Which biaxial strain in the (001) plane gives BaTiO3 (Amm2) a density of 5.98 g/cm³, within 0.01 g/cm³? Runs with LDA in Quantum ESPRESSO 7.5 are carried out until this is settled. Runs are available at 0, +1, +2 and +3 % and at no other settings.

We begin at 0 % and obtain 6.26 g/cm³. Because the current value is too high and stretching a crystal usually lowers its density, the setting is moved accordingly. The run at +2 % gives 6.07 g/cm³. The last two runs suggest, by a linear estimate, a setting of about +2.9 %. The closest one available is +3 %, and it yields 5.98 g/cm³. With this value the target of 5.98 g/cm³ is met within the tolerance, and the search is finished.

A complete list of the runs, given in the order in which they were performed, appears in the table below.

```
strain (%)  density (g/cm³)
0                      6.26
2                      6.07
3                      5.98
```